## Finding a crystal with a set transverse speed of sound among crystals that contain chromium

This section searches 12 crystals that contain chromium for a transverse speed of sound of 3.62 km/s, within 0.06 km/s. Each candidate is calculated in turn with PET-OMat-S in UPET 0.3.1. Previous calculations provide the mean nearest-neighbour distance of all candidates. The table below lists them.

| candidate | structure | mean nearest-neighbour distance (Å) |
|---|---|---|
| CrFeO3 | R32 | 2.00 |
| ZnCr4CoO8 | F-43m | 2.01 |
| Cr5Fe | Cmmm | 2.45 |
| Nb3CrN4 | Imm2 | 2.17 |
| CrW2MoN4 | P3m1 | 2.14 |
| Ta2CrMoP4 | Pm | 2.45 |
| CrN | rock salt | 2.06 |
| ZrCrSiC | R3m | 2.22 |
| V3Cr2N5 | C2/m | 2.03 |
| TiCrCN | Cm | 2.06 |
| Cr4GaInC2 | P-6m2 | 2.17 |
| Hf2TiCrN4 | P-3m1 | 2.20 |

For crystals that contain chromium, earlier results link mean nearest-neighbour distance and transverse speed of sound. A higher value of one mostly comes with a lower value of the other. The choice of candidates follows this.

A first calculation for CrW2MoN4 yields a transverse speed of sound of 3.85 km/s. The value is above the target. The next candidate should have a larger mean nearest-neighbour distance. Hf2TiCrN4 has 2.20 Å, and it gives 3.62 km/s. The tolerance is met. The search ends after two runs.